The aim is to find, among 9 crystals of two elements, a crystal whose maximum zone-centre phonon frequency without LO shift is 163.90 cm⁻¹ within 10.00 cm⁻¹. We use r2SCAN in VASP and calculate one candidate at a time.

The table below lists the mean nearest-neighbour distance of each candidate, taken from earlier calculations.

| candidate | mean nearest-neighbour distance (Å) |
|---|---|
| CaBi3 (Cu3Au type) | 3.5184 |
| InAg3 (P-3m1) | 2.9020 |
| V3Pb (Pm-3n) | 2.5720 |
| Si3Ge (P3m1) | 2.3705 |
| Al2Ir (P4/mmm) | 2.5482 |
| PbSe (NiAs type) | 3.1078 |
| VPt (CsCl type) | 2.6990 |
| Si7Ge (Amm2) | 2.3586 |
| ZrS2 (Fd-3m) | 2.5712 |

Earlier work on crystals of two elements shows that their maximum zone-centre phonon frequencies without LO shift mostly fall as their mean nearest-neighbour distances grow, so the mean nearest-neighbour distance of a candidate is a fair guide to its maximum zone-centre phonon frequency without LO shift.

1. The search begins with Al2Ir. Its calculated maximum zone-centre phonon frequency without LO shift is 380.22 cm⁻¹.
2. Too high, so we pick a larger mean nearest-neighbour distance. For PbSe, with 3.1078 Å, we get 146.91 cm⁻¹.
3. Since the value is too low, we move to InAg3, which has a smaller mean nearest-neighbour distance (2.9020 Å). The result is 159.38 cm⁻¹.

So this is the crystal that matches the target of 163.90 cm⁻¹, and the search ends.